The maximum zone-centre phonon frequency without LO shift of Si3Sn (P-4m2) is to be brought to 465 cm⁻¹, within 2 cm⁻¹, by choosing the biaxial strain in the (001) plane. Each run is a GFN1-xTB calculation in tblite. We may carry out runs at -3, -1.5, 0, +1.5 and +3 % and at no intermediate or additional settings.

The first run, at +3 %, gives 431 cm⁻¹. Since the first run was already at an end of the range and came out too low, all remaining settings lie on one side. 0 % is next and gives 455 cm⁻¹. Linearly, the target would lie at about -1.2 %. The closest setting available is -1.5 %. It gives 466 cm⁻¹. That is close enough to the target, so we stop here.